**Adjustment of pressure to reach a specified lattice parameter c for YIr2Si2 (I4/mmm)**

This search addresses the pressure at which YIr2Si2 (I4/mmm) attains a lattice parameter c of 9.7535 Å (tolerance 0.0070 Å), using VASP at the LDA level. Only the settings 0, 3, 6 and 9 GPa were accessible to the calculations.

An initial run at 0 GPa yields 9.8579 Å.
The value obtained so far was too high. Since pressure usually shortens the lattice parameters, the search was moved to 6 GPa, where 9.7543 Å was obtained.
This result is within the tolerance, so the search was concluded.